Search over strain along [110] under uniaxial stress for a prescribed mean nearest-neighbour distance of GaP (zinc blende)

The strain along [110] under uniaxial stress is varied until the mean nearest-neighbour distance of GaP (zinc blende) equals 2.3462 Å to within 0.0003 Å. Each run is a calculation with LDA in SIESTA 5.4.2. The set of admissible settings is restricted to -2, -1, 0, +1 and +2 %.

The search begins at 0 %, where the result is 2.3446 Å.

With the value too low, the relation that stretching a crystal usually moves its atoms apart determines the side on which to continue. The run at +2 % returns 2.3461 Å.

This result is within the tolerance, and the search ends after two runs.